## Finding the biaxial strain in the (0001) plane that gives Ti2TeSe2S (P3m1) a chosen volume per atom

Suppose we need the volume per atom of Ti2TeSe2S (P3m1) to be 21.93 Å³, within 0.10 Å³. We find the biaxial strain in the (0001) plane that achieves this by calculating with rev-vdW-DF2 in Quantum ESPRESSO at one setting after another. Only a fixed set of settings is available for the runs, namely -3, -1.5, 0, +1.5 and +3 %.

Our first calculation is at +3 %. The result is 23.39 Å³.

The result so far is too high. Since stretching a crystal usually gives it more volume, the next setting should lie on the side that corrects this, so we ran 0 %, which gave 22.65 Å³.

The last two runs define a straight line, and it meets the target at about -2.9 %. Since -3 % is the nearest setting we can use, we run there and find 21.62 Å³.

From a linear estimate based on the last two runs, about -2.1 % should reach the target. The closest setting available is -1.5 %, giving 22.14 Å³.

Here the search stops without success. Settings -3 % and -1.5 % sit next to each other, and their results fall on either side of 21.93 Å³, but neither is close enough. The nearer one is -1.5 %, which gave 22.14 Å³. Drawing a straight line between the two results puts the target at roughly -2.1 %.

The next table gathers the runs from this section in the sequence in which they were done.

```
strain (%)  volume per atom (Å³)
3                          23.39
0                          22.65
-3                         21.62
-1.5                       22.14
```